Volume per atom of WSiGe (I4mm) as a function of biaxial strain in the (001) plane

The search described here concerns the biaxial strain in the (001) plane at which the volume per atom of WSiGe (I4mm) attains 14.301 Å³, allowing a deviation of 0.030 Å³. It relies on calculations with PET-OMat-S, run in UPET. Calculations can be performed only at the following settings: -3, -2, -1 and 0 %.

A first calculation is carried out at -3 % and returns 13.899 Å³. It is known that stretching a crystal usually gives it more volume. As the value at this stage is too low, the search proceeds to -2 %, which gives 14.096 Å³.

A linear estimate based on the last two results places the target near -1.0 %. The run is therefore made at -1 %, the closest available setting, and yields 14.307 Å³. This value lies within the tolerance, and the search concludes.